### Tuning the in-plane stress of Al5In2As7 (I-4m2) through the biaxial strain in the (110) plane

The aim of this part of the work was to locate the biaxial strain in the (110) plane for which the in-plane stress of Al5In2As7 (I-4m2) equals -2.49 GPa within a tolerance of 0.30 GPa. The calculations were carried out with PET-MAD-S 1.6 in UPET. Since runs are possible only at -3, -1.5, +1.5 and +3 %, the answer is restricted to these values.

Starting at +3 %, we obtain 2.61 GPa.

It is known that more stretching needs more tensile stress. As the current result was too high, this pointed to +1.5 % as the next setting, and the run there gave 1.33 GPa.

A straight line through the last two results reaches the target at about -3.0 %. The nearest available setting is -3 %, which gives -3.16 GPa.

The target therefore lies between the results at -3 % and +1.5 %, so the next calculation was made at -1.5 %, between the two. It gives -1.52 GPa.

The search ended without a suitable setting. The results for the neighbouring settings -3 % and -1.5 % bracket the target of -2.49 GPa, but neither lies within the tolerance. The closer of the two is -3 %, at -3.16 GPa, and linear interpolation between them places the target at about -2.4 %.